# Looking through crystals that contain scandium for a crystal with a given band gap

This search asks which of 11 crystals that contain scandium reaches a band gap of 1.77 eV, within 0.07 eV. The band gap is computed for a single candidate at each step, with WC in Elk 10.4.9. Before these calculations, all structures had been relaxed with PBEsol.

We already have the mean atomic mass for all candidates, as listed below.

```
candidate,structure,mean atomic mass (u)
Sc2ZrAs2S2,Pmmm,56.44
ScInN2,Pmmn,46.95
ScNiSb,half-Heusler,75.14
ScF3,ReO3 type,25.49
Sc2AlInN4,Pmm2,35.97
ScN,P6_3/mmc,29.48
ScAlRh2,P4/mmm,69.44
LaSc2S4Cl,P4/mmm,49.06
ScHfN2,P4/mmm,62.87
ScRu,CsCl type,73.01
ScPt,CsCl type,120.02
```

In earlier results for crystals that contain scandium, mean atomic mass and band gap mostly move in opposite directions: a higher mean atomic mass tends to mean a smaller band gap.

1. The first candidate is ScAlRh2, with a band gap of 0.00 eV.
2. Since the result is below the target, we pick a crystal with a lower mean atomic mass, namely ScInN2 (46.95 u). It gives 1.73 eV.

This is close enough, so the search ends with this crystal after two runs.